The target for ZrHf2TiN4 (Cmmm) is a volume per atom of 11.147 Å³, within 0.020 Å³. The setting to find is the pressure, and PET-MAD-S 1.6 calculations in UPET are used for it. Only a fixed set of settings can be run here: 0, 2, 4 and 8 GPa.

We start at 8 GPa and get 10.889 Å³. We are too low at the moment. Since pressure lowers the volume per atom, 4 GPa is the sensible next step. It comes out at 11.063 Å³. Drawing a straight line through the last two results gives roughly 2.1 GPa. The nearest setting we can use is 2 GPa, and it gives 11.156 Å³. Good enough. The search is finished.